**Tuning the volume per atom of Ni3Cu3Sn2 (Amm2) by biaxial strain in the (100) plane**

The question for Ni3Cu3Sn2 (Amm2) is which biaxial strain in the (100) plane puts its volume per atom at 13.82 Å³, allowing 0.04 Å³ either way. We find out with MACE-MPA-0 calculations in MACE. Only the settings -2.4, -1.2, 0, +1.2 and +2.4 % were available for the calculations.

The search begins at 0 %, with a result of 13.63 Å³.
The value so far is too low. Since stretching a crystal usually gives it more volume, the next setting should lie on the side that corrects this, so we try +1.2 %, which gives 13.81 Å³.
That is close enough to the target of 13.82 Å³, and the search stops after two runs.